We search 11 films with (111) faces that contain platinum for one with a surface energy of 1.837 J/m² to within 0.040 J/m², computing each candidate in turn with PBEsol in VASP 6.6.1.

The table lists the mean nearest-neighbour distance for every candidate, taken from previous calculations.

| candidate | crystal structure | film | mean nearest-neighbour distance (Å) |
|---|---|---|---|
| Pt(111) | fcc | 6.8 Å | 2.7694 |
| Ni3Pt(111) | Cu3Au type | 8.3 Å | 2.5045 |
| ZnPt3(111) | Cu3Au type | 4.5 Å | 2.6933 |
| PtRu3(111) | Cu3Au type | 4.4 Å | 2.5573 |
| MnPt3(111) | Cu3Au type | 4.5 Å | 2.6930 |
| PtSn2(111) | fluorite | 11.2 Å | 2.7506 |
| VPt3(111) | Cu3Au type | 4.5 Å | 2.5243 |
| Fe3Pt(111) | Cu3Au type | 8.5 Å | 2.5665 |
| FePt3(111) | Cu3Au type | 6.7 Å | 2.6794 |
| HgPt3(111) | Cu3Au type | 11.6 Å | 2.7906 |
| Au3Pt(111) | Cu3Au type | 7.0 Å | 2.8259 |

The choice of the next candidate follows a trend seen in earlier results for films with (111) faces that contain platinum: a larger mean nearest-neighbour distance mostly accompanies a lower surface energy. The first candidate is VPt3(111), with a surface energy of 1.904 J/m². The value is too high. Next comes PtRu3(111), with a larger mean nearest-neighbour distance of 2.5573 Å, giving 2.455 J/m². Against expectation, the value for PtRu3(111) moved away from the target, showing that mean nearest-neighbour distance is not all that counts. Since the value lies above the target, we choose MnPt3(111), a crystal with a larger mean nearest-neighbour distance (2.6930 Å). It returns 1.987 J/m². Drawing a straight line through the last two results suggests a mean nearest-neighbour distance near 2.7365 Å. The nearest remaining candidate is PtSn2(111) (2.7506 Å), giving 0.642 J/m². The last two results, joined by a straight line, point to a mean nearest-neighbour distance of roughly 2.6994 Å. ZnPt3(111), with 2.6933 Å, is nearest among those left and returns 1.811 J/m². This is the crystal sought, and the search ends after five runs.